Searching crystals that contain arsenic for a wanted band gap

I am searching 10 crystals that contain arsenic for a band gap of 1.045 eV, within 0.050 eV, calculating one candidate at a time with rev-vdW-DF2 in CP2K.

The mean atomic mass is already known for every candidate and is listed below.

| candidate | mean atomic mass (u) |
|---|---|
| CdSiAsF (P3m1) | 58.6 |
| Al2GaAs3 (I-4m2) | 58.1 |
| Al3AsP2 (I-4m2) | 36.3 |
| BaLiAs (P-6m2) | 73.1 |
| B3As2P (Imm2) | 35.5 |
| Mg3As2 (Pn-3m) | 44.6 |
| CdSiAsI (P3m1) | 85.6 |
| Al5InAs6 (P3m1) | 58.3 |
| Ag2PbAsI (P3m1) | 125.0 |
| ZnCdSn2As4 (I-4) | 89.4 |

Among crystals that contain arsenic, a higher mean atomic mass has mostly gone with a smaller band gap in earlier results, so I let that guide the choice.

I started with Ag2PbAsI and got 0.531 eV.

The result is below the target, so I picked ZnCdSn2As4, with a lower mean atomic mass of 89.4 u. Result: 0.000 eV.

The result for ZnCdSn2As4 moved away from the target, against the rule of thumb, so the mean atomic mass is not all that counts. To bring the value up I chose Al3AsP2, whose mean atomic mass of 36.3 u is lower. Its result is 1.538 eV.

The last two results point, along a straight line, to a mean atomic mass near 53.3 u. I ran Al2GaAs3, whose mean atomic mass is 58.1 u, and got 1.063 eV.

This is within tolerance, so the search ends here after four runs.